Which share of Ga replaced by Ge brings the distance to the site's neighbours of GaP (zinc blende) to 2.4014 Å, within 0.0030 Å? Calculations with r2SCAN in VASP can answer this. It should be said that the calculations are restricted to 0, 6.25, 12.5 and 25 %.

At 6.25 %, the calculation gives 2.3909 Å. That is too low, and a single run does not show which way to go, so the next run was at 0 %. It gave 2.3600 Å.

The last step went the wrong way, so the next run was at 12.5 %, on the other side. It gave 2.4005 Å. This meets the target within the tolerance. The search is complete after three runs.